Calculations with PBEsol in the unnamed plane-wave code were used to establish at which isotropic strain the minimum direct gap of ZnGeP2 (chalcopyrite) comes to 1.14 eV, with a tolerance of 0.01 eV. The runs are restricted to the settings -3, -2.25, -1.5, -0.75 and 0 %.

Starting at -2.25 % gave 1.08 eV.

The value falls short of the target, and with a single point the direction of change is unknown. A second calculation at -0.75 % gave 1.19 eV.

A linear estimate from the last two results places the target near -1.43 %. The closest available setting is -1.5 %, which gave 1.14 eV.

With this result inside the tolerance, the search was concluded after three runs.